**A crystal with a chosen electron affinity among films with (010) faces**

Among 12 films with (010) faces, one with an electron affinity of 2.6 eV is sought. The tolerance is 0.1 eV. Candidates are calculated one after the other with PBE in VASP. The geometries were not relaxed in these runs. They had been relaxed with r2SCAN before. Each candidate already has a calculated band gap. The values are as follows.

\begin{tabular}{lrrr}
\hline
candidate & crystal structure & film & band gap (eV) \\
\hline
Li3Al2GaO6(010) & C2/m & 12.8 Å & 3.52 \\
ZrHfO4(010) & Pmmn & 7.1 Å & 3.55 \\
ScAlIn2N4(010) & Cm & 8.5 Å & 1.16 \\
NbVO5(010) & Cm & 9.2 Å & 1.69 \\
AlGaAsP(010) & Cm & 5.9 Å & 0.45 \\
Ga3In3Sb2As4(010) & Cm & 19.2 Å & 0.27 \\
Y2Si2O7(010) & P2\_1/c & 16.2 Å & 4.24 \\
AlGa3As2P2(010) & Cm & 9.8 Å & 0.91 \\
Nb2O5(010) & Pmmn & 19.3 Å & 1.24 \\
Ta2O5(010) & Pmmn & 6.5 Å & 1.96 \\
Al2GaAs3(010) & Imm2 & 12.1 Å & 1.07 \\
Si5Sn(010) & Imm2 & 5.9 Å, H-capped & 1.13 \\
\hline
\end{tabular}

Among films with (010) faces, a larger band gap mostly goes with a smaller electron affinity. Earlier results show this. The choice of candidate follows from it.

The first candidate is Y2Si2O7(010). Its electron affinity comes out at 2.2 eV. The value falls short. A smaller band gap should help. Li3Al2GaO6(010) has 3.52 eV and gives 2.4 eV. Too low. The next pick is Ta2O5(010), whose band gap is smaller, at 1.96 eV. The result is 3.6 eV. No crystal was found. By the guiding rule, the band gap should lie between 1.96 eV and 3.52 eV. None of the remaining candidates has a band gap in that window. The nearest value was 2.4 eV, for Li3Al2GaO6(010). The target was 2.6 eV.